The aim is the biaxial strain in the (0001) plane giving AlGaCu2O4 (P-3m1) a band gap of 1.38 eV, within 0.01 eV, found by PBEsol calculations in Quantum ESPRESSO. The runs are restricted to -1, 0, +1 and +2 %.

Initially, at 0 %, the value is 1.35 eV. The value is too low, and one run does not show which way to go, so +1 % is tried next: 1.31 eV. A linear estimate places the target at about −0.7 %. The run at the nearest setting, −1 %, yields 1.38 eV. As this lies within the tolerance, no further runs are needed. The search took three runs.